The task: find one of 13 crystals of four elements whose mean nearest-neighbour distance is 2.5791 Å, within 0.0300 Å. We calculate candidates one by one with MACE-MPA-0 in MACE 0.3.16. We already know the mean atomic mass for each candidate:

| candidate | mean atomic mass (u) |
|---|---|
| NbCrCN (P4/mmm) | 43 |
| Zn2CdCuO4 (Pm) | 46 |
| Na2TiPbO4 (I-4m2) | 46 |
| NiAuPd2Si4 (Pm) | 73 |
| SrTi2SnS6 (P4/mmm) | 49 |
| RbTiCuN2 (P-4m2) | 45 |
| Lu2Co5RuB4 (Cmmm) | 66 |
| Ba3Hf2TiO9 (P4/mmm) | 64 |
| HfWSn2O8 (Pmmm) | 61 |
| RbCaIBr2 (Pmma) | 82 |
| ScTlCu2O4 (P-3m1) | 55 |
| ScAl3In2N6 (P3m1) | 37 |
| ZrHfTi2Si4 (Pmm2) | 60 |

For crystals of four elements, earlier results link the two properties: when the mean atomic mass is higher, the mean nearest-neighbour distance is mostly larger. We choose candidates with this in mind.

ZrHfTi2Si4 goes first. It gives 2.6303 Å.

This is too high. So we pick a crystal with a lower mean atomic mass: SrTi2SnS6, with 49 u. It gives 2.5595 Å.

This is within the tolerance of the target, and the search stops after two runs.